At which strain along [010] under uniaxial stress does Si5GeN8 (Pm) reach a volume per atom of 11.043 Å³, within 0.020 Å³? We settle this with PBE calculations done in VASP. The available settings are -3, -1.5, 0, +1.5 and +3 %, and any answer must come from this list.

The search begins at 0 %, with a result of 10.944 Å³. Our current value was too low. Physics helps here: stretching a crystal usually gives it more volume. That fixes the side of the next setting, +3 %, and the run there gave 11.149 Å³. The last two runs define a straight line that crosses the target at about +1.4 %. At +1.5 %, the closest setting we can use, the result is 11.048 Å³. That result falls inside the tolerance, and the search ends after three runs.